## A crystal with the wanted density of states near the Fermi level, picked from films that contain nitrogen

Which of these 11 films that contain nitrogen has a density of states near the Fermi level of 0.449 states/eV per atom, give or take 0.020 states/eV per atom? We work through them one by one with PBE runs in CP2K. For a start, here is the mean nearest-neighbour distance of each candidate from earlier calculations.

| candidate | crystal structure | film | mean nearest-neighbour distance (Å) |
|---|---|---|---|
| TaNb2CN2(001) | Immm | 14.0 Å | 2.154 |
| WMoN(110) | I4_1md | 7.5 Å | 2.020 |
| Zr2AlInC2N2(110) | – | 9 Å, Al at the surface | 2.155 |
| ZrTiN2(110) | P4/mmm | 11.1 Å | 2.170 |
| TaN(11-20) | WC type | 8.8 Å | 2.152 |
| HfTiN2(110) | P4/mmm | 4.4 Å | 2.124 |
| VN(110) | zinc blende | 4.6 Å | 1.859 |
| HfTi2N3(001) | Immm | 18.3 Å | 2.128 |
| NbN(10-10) | NiAs type | 7.7 Å | 2.159 |
| InN(110) | rock salt | 9.8 Å | 2.279 |
| TiWN2(10-10) | P-3m1 | 4.9 Å | 2.047 |

For films that contain nitrogen, past results show mean nearest-neighbour distance and density of states near the Fermi level mostly moving in opposite directions: a larger mean nearest-neighbour distance, a lower density of states near the Fermi level. That steers the search. Run 1 is VN(110), and the density of states near the Fermi level comes out as 0.842 states/eV per atom. The last result is above the target, so the search moves to a larger mean nearest-neighbour distance. HfTiN2(110), with 2.124 Å, gives 0.529 states/eV per atom. Drawing a straight line through the two latest points suggests a mean nearest-neighbour distance near 2.192 Å. So next is ZrTiN2(110) (2.170 Å): 0.422 states/eV per atom. From a straight line through the last two results, we'd want a mean nearest-neighbour distance near 2.158 Å. NbN(10-10) comes nearest (2.159 Å) and gives 0.460 states/eV per atom. That settles it: this is the crystal we were looking for.